### Screening crystals of three elements by band gap

Calculations with GPAW, using PBE0@PBE, are performed candidate by candidate in order to find which of 11 crystals of three elements has a band gap of 5.6 eV, within 0.1 eV. The geometries used here are those obtained from an earlier relaxation with PBE.

The candidates, together with their mean atomic mass, already known, are set out below.

```
candidate                  mean atomic mass (u)
GaAlAs2 (F-43m)                            61.6
CaBi2O4 (R3m)                              74.6
KPbCl3 (cubic perovskite)                  70.5
KInS2 (R-3m)                               54.5
MgCdO2 (Cm)                                42.2
Y2InN3 (Immm)                              55.8
BaBe3O4 (P-62c)                            28.5
YNbO4 (P2_1)                               41.0
InTlF6 (R-3)                               54.1
Al5GaN6 (Cm)                               24.1
NaYSe2 (R-3m)                              67.5
```

Earlier results for crystals of three elements show that those with a higher mean atomic mass mostly have a smaller band gap, and this guides the choice of candidate.

The calculation for CaBi2O4, the first candidate, yields 3.1 eV. Being too low, the result points towards a lower mean atomic mass. The choice falls on MgCdO2 (42.2 u), which gives 3.1 eV. To raise the result, a candidate with a lower mean atomic mass is needed, and Al5GaN6 (24.1 u) is calculated next, giving 5.5 eV. This crystal therefore meets the requirement, and the search is complete.